Calculations with PBE in VASP 6.6.1, one candidate at a time, should find which of 13 crystals of space group Amm2 that contain oxygen has a band gap of 2.54 eV within 0.10 eV.

The following table collects the formation energy of the candidates, as earlier calculations give it.

| candidate | formation energy (eV/atom) |
|---|---|
| Zn4Se3O | −0.74 |
| Sr2HfTiO6 | −3.26 |
| Zr3GeO8 | −2.87 |
| CaTi2PbSeO5 | −2.42 |
| ZrHfS3O | −1.90 |
| KSn2BiO6 | −1.51 |
| CaZrSeO2 | −2.51 |
| Ba2VSbO6 | −2.40 |
| BaSrHfTiO6 | −3.25 |
| RbScHf2O6 | −3.11 |
| MgZnGe4O10 | −1.69 |
| Ba3HfTi2O9 | −3.21 |
| LaNbGe2O6 | −2.20 |

Earlier results for crystals of space group Amm2 that contain oxygen guide the search. In these crystals, the band gap is mostly smaller when the formation energy is higher.

A first calculation for CaTi2PbSeO5 yields 1.15 eV. The result lies below the target. We therefore turn to Sr2HfTiO6, whose formation energy of −3.26 eV/atom is lower, and obtain 2.75 eV. Joining the last two results by a straight line, we expect the target at a formation energy of about −3.15 eV/atom. RbScHf2O6, at −3.11 eV/atom, lies nearest and gives 3.41 eV. Against the rule of thumb, RbScHf2O6 takes us further from the target. The formation energy does not decide the outcome alone. A higher formation energy should bring the value down, so we try CaZrSeO2 (−2.51 eV/atom) and find 1.87 eV. A straight line through the last two results puts the target at a formation energy of about −2.77 eV/atom. Among the crystals left, Zr3GeO8 comes nearest with −2.87 eV/atom, and it gives 2.54 eV. With this result, the search has found the crystal it needs.